## Biaxial strain in the (11-20) plane as a means of setting the maximum zone-centre phonon frequency without LO shift of MoS2 (P6_3/mmc)

The question addressed here is what biaxial strain in the (11-20) plane gives MoS2 (P6_3/mmc) a maximum zone-centre phonon frequency without LO shift of 471.14 cm⁻¹, allowing a deviation of 0.50 cm⁻¹. It is answered by calculations with PBE+D3(BJ) in VASP. The available settings are limited to -1, 0, +1 and +2 %.

At +2 %, the initial calculation yields 464.02 cm⁻¹. The value from the first run, taken at an end of the range, was too low. Since the search cannot go further in that direction, it proceeds to +1 %, where the value is 466.78 cm⁻¹. A straight line through the last two runs reaches the target at about -0.6 %. The nearest available setting, -1 %, gives 472.16 cm⁻¹. The next setting, 0 %, lies between -1 % and +1 %, whose results straddle the target. It gives 469.47 cm⁻¹. The search ends without a setting that satisfies the tolerance. The target, 471.14 cm⁻¹, falls between the results for the adjacent settings -1 % and 0 %. Of these, -1 % comes closest, giving 472.16 cm⁻¹. Interpolating linearly, the target would be reached at approximately -0.6 %.